Which of 12 crystals of three elements has a longitudinal speed of sound of 5.065 km/s, within 0.200 km/s? The longitudinal speed of sound is calculated for one candidate at a time with PBEsol in Quantum ESPRESSO.

Earlier calculations give the volume per atom of each candidate, as listed below.

| candidate | structure | volume per atom (Å³) |
|---|---|---|
| Sc2GaN3 | P-3m1 | 10.6 |
| ZrTiC2 | P4/mmm | 11.4 |
| SrAl2H2 | P-3m1 | 15.9 |
| ScTiRu2 | P4/mmm | 14.9 |
| Li2InNi | F-43m | 14.3 |
| AlIn2As3 | P3m1 | 26.3 |
| BaNaP | P-62m | 27.6 |
| ZnBeSe2 | R3m | 19.6 |
| Mg3PbSe4 | Pm-3m | 22.8 |
| TiInAu | half-Heusler | 20.4 |
| Ti2N2O | Cmc2_1 | 16.2 |
| Al4AsP3 | R3m | 21.0 |

For crystals of three elements, earlier results give a useful rule: when the volume per atom is larger, the longitudinal speed of sound is mostly lower. The choice below follows this rule.

1. Candidate 1 is ScTiRu2, with a calculated longitudinal speed of sound of 6.189 km/s.
2. Too high. Following the rule of thumb, we pick TiInAu, with a larger volume per atom of 20.4 Å³. The result is 4.302 km/s.
3. Linear estimate: a volume per atom of about 18.2 Å³. Nearest candidate left: ZnBeSe2, with 19.6 Å³. Result: 4.957 km/s.

The result for ZnBeSe2, 4.957 km/s, meets the target. In total, three runs were made.